Tuning W3MoN4 (Pmn2_1) to a chosen mean nearest-neighbour distance by varying the share of W replaced by Hf

Our aim is a mean nearest-neighbour distance of 2.155 Å for W3MoN4 (Pmn2_1), within 0.002 Å. The setting to vary is the share of W replaced by Hf, and each run is an LDA calculation in the unnamed code. Runs can be done at 0, 33.3, 50, 83.3 and 100 %, but not at any setting in between or beyond.

Our starting point is 100 %, which gives 2.209 Å. Starting at one end of the range gave a value above what we want. From here the search can only go one way, so we try 50 %. The result is 2.166 Å.

From a straight line through the two latest results, the target should be reached at about 37 %. Running at 33.3 %, the nearest option, gives 2.155 Å. This result is close enough, so no further runs are needed.

All runs from this study are collected in the following table, from first to last.

| share replaced (%) | mean nearest-neighbour distance (Å) |
|---|---|
| 100 | 2.209 |
| 50 | 2.166 |
| 33.3 | 2.155 |